# A search among films with (0001) faces for a chosen ionisation energy

The search covered 13 films with (0001) faces, and the aim was an ionisation energy of 10.27 eV, within 0.20 eV. The ionisation energy was obtained for each candidate in turn with PBE0@PBE in GPAW. Before these calculations, the structures had been relaxed with a different method, PBEsol. Values of the band gap, known for each candidate from earlier work, are given in the table below.

| candidate | crystal structure | film | band gap (eV) |
|---|---|---|---|
| AlGaO3(0001) | R-3 | 8.8 Å | 6.28 |
| GeO2(0001) | P3_121 | 5.7 Å | 4.65 |
| CO2(0001) | P3_121 | 4.6 Å | 8.51 |
| MgGeO3(0001) | R-3 | 9.2 Å | 6.27 |
| Y2O3(0001) | R-3c | 5.0 Å | 4.18 |
| In2S3(0001) | R-3c | 11.7 Å | 2.38 |
| Rh2O3(0001) | R-3c | 9.2 Å | 2.39 |
| Ga2O3(0001) | R-3c | 4.5 Å | 4.88 |
| SiO2(0001) | P3_121 | 9.1 Å | 6.40 |
| Si3N4(0001) | P6_3/m | 7.3 Å | 4.08 |
| Al2S3(0001) | R-3c | 8.2 Å | 4.09 |
| CaMg2Bi2(0001) | P-3m1 | 7.6 Å | 1.91 |
| Ba3GaN3(0001) | P6_3/m | 11.4 Å | 2.21 |

The selection was guided by earlier results for films with (0001) faces, in which the ionisation energy was mostly higher where the band gap was larger.

1. A first calculation, for GeO2(0001), gave an ionisation energy of 9.92 eV.
2. Too low a value led to Ga2O3(0001), whose band gap of 4.88 eV was larger. The calculation gave 7.81 eV.
3. For Ga2O3(0001), the value moved away from the target rather than toward it. This showed that the band gap did not decide everything, and the search was continued. As the value was below the target, SiO2(0001) was calculated next, having a larger band gap, 6.40 eV. It gave 10.14 eV.

This result met the target of 10.27 eV within the tolerance, so the crystal sought had been identified after three runs.